Finding the strain along [001] under uniaxial stress that gives GaAlAs2 (P-4m2) a chosen volume per atom

Calculations with SevenNet-l3i5 in SevenNet 0.13.0 determine the strain along [001] under uniaxial stress that brings the volume per atom of GaAlAs2 (P-4m2) to 23.794 Å³ within 0.010 Å³. Of all settings, only -3.6, -2.4, -1.2 and 0 % can be used for runs.

At -1.2 %: 23.712 Å³.

0 % comes next, because the value is too low and stretching a crystal usually gives it more volume. It yields 23.796 Å³. The search is complete after two runs, as this result lies within tolerance.